A search through crystals of space group P4/mmm for a specific shear modulus

The question is which of 12 crystals of space group P4/mmm has a shear modulus of 90.4 GPa, within 2.0 GPa. The shear modulus is calculated with MACE-MPA-0 in MACE, one candidate at a time.

Previous calculations have already provided the volume per atom of all candidates, as shown here:

```
candidate,volume per atom (Å³)
Ba2HfNbO6,14.628
ZnCoTe2,21.091
ZrSnPb2O6,14.429
FeCo2SnC,11.233
Al2Os6C,13.640
ZnNiRu2,13.062
Ca2ZrTaO6,13.657
SrZrTeO2,21.499
MgTi6AlC2,14.773
Ni2AuSn,14.845
MoTeO6,14.085
Co2NiCu,11.225
```

A rule of thumb from earlier work on crystals of space group P4/mmm: where the volume per atom is larger, the shear modulus is mostly lower. This guides the choice here.

First up is MgTi6AlC2, with a shear modulus of 77.3 GPa. Too low. A smaller volume per atom should help, so ZnNiRu2 is next, with a volume per atom of 13.062 Å³, and it gives 54.0 GPa. That goes against the rule of thumb: ZnNiRu2 is further from the target, so the volume per atom alone doesn't decide it. We are below the target, so I chose Co2NiCu, which has a smaller volume per atom (11.225 Å³). The calculation gives 91.8 GPa. So this crystal is the one, found after three runs.